Target: a volume per atom of 18.76 Å³ for Si2Ge5C (P3m1), within 0.03 Å³. Setting varied: biaxial strain in the (0001) plane. Method: LDA in CP2K 2026.2. The data set covers -1, -0.5, 0, +0.5 and +1 % and no other settings.

Run 1 is at 0 %. The result is 18.51 Å³. Because stretching a crystal usually gives it more volume, a value that is too low calls for a move to +1 %. The run with +1 % gives 18.82 Å³. The runs at 0 % and +1 % are on either side of the target. A run at +0.5 % in between gives 18.67 Å³. No setting meets the target. +0.5 % and +1 % are neighbours, and the target of 18.76 Å³ lies between their results. Neither result is within the tolerance. The closest is +1 %, with 18.82 Å³. A straight line between the two results reaches 18.76 Å³ at about +0.80 %.